# Selecting from sheets that contain tin by energy above the bulk

Which of 12 sheets that contain tin has an energy above the bulk of 0.37 J/m², within 0.01 J/m²? We compute the energy above the bulk one candidate at a time with PET-OMat-S+D3(BJ) in UPET.

From earlier calculations, the candidates have the following layer spacings:

| candidate | layer spacing (Å) |
|---|---|
| Sn3SeS5 | 5.943 |
| SnSe2 | 6.056 |
| HfSn2Se5S | 6.075 |
| CdSnS2 | 7.643 |
| HfSn2SeS5 | 5.906 |
| TiPtSnSe6 | 5.784 |
| VSn4S10 | 5.721 |
| ZrSnN2Cl2 | 9.438 |
| HfSn2S6 | 5.809 |
| Sn2Se3S | 6.034 |
| SnO | 5.672 |
| Sn3PbO4 | 4.807 |

Earlier results for sheets that contain tin show that those with a larger layer spacing mostly have a lower energy above the bulk, which guides the choice.

We start with ZrSnN2Cl2, which gives 0.24 J/m².

Below the target, hence CdSnS2 next, whose layer spacing of 7.643 Å is smaller. Result: 0.33 J/m².

Since the value is too low, we pick HfSn2Se5S with its smaller layer spacing (6.075 Å) and obtain 0.37 J/m².

The target, 0.37 J/m², is met within tolerance, so the search ends with this crystal after three runs.